### Reaching a chosen volume per atom in SiGe (Pmma) by adjusting biaxial strain in the (100) plane

Calculations with PET-OMAD-S in UPET 0.3.1 are used to determine the biaxial strain in the (100) plane at which the volume per atom of SiGe (Pmma) comes to 20.96 Å³, within a tolerance of 0.04 Å³. The settings available for the runs are limited to -3, -2, -1 and 0 %.

The first run, at 0 %, gives 21.24 Å³. The result up to this point is too high. It is known that stretching a crystal usually gives it more volume, so the setting has to be shifted accordingly, and with -1 % the calculation gives 20.94 Å³. This meets the target of 20.96 Å³ within the tolerance, and so the search is finished.